### Tuning the lattice parameter a of SiO2 (P6_3/mmc) by pressure

Calculations with PBE in VASP are used to find the pressure at which the lattice parameter a of SiO2 (P6_3/mmc) comes to 5.218 Å, to within 0.004 Å. Calculations are available only at 0, 2, 4 and 6 GPa.

At 0 GPa, the starting point, the calculation gives 5.277 Å. Pressure usually shortens the lattice parameters, as is known. As the value so far is too high, the search continues with 4 GPa, which produces 5.231 Å. The last two results, joined by a straight line, point to about 5.1 GPa. The nearest available setting is used, at 6 GPa, and gives 5.210 Å. No available setting meets the target. The results for the adjacent settings 4 GPa and 6 GPa bracket 5.218 Å, yet both fall outside the tolerance. The nearest result is that of 6 GPa, namely 5.210 Å, and a straight line between the two results reaches the target at roughly 5.2 GPa.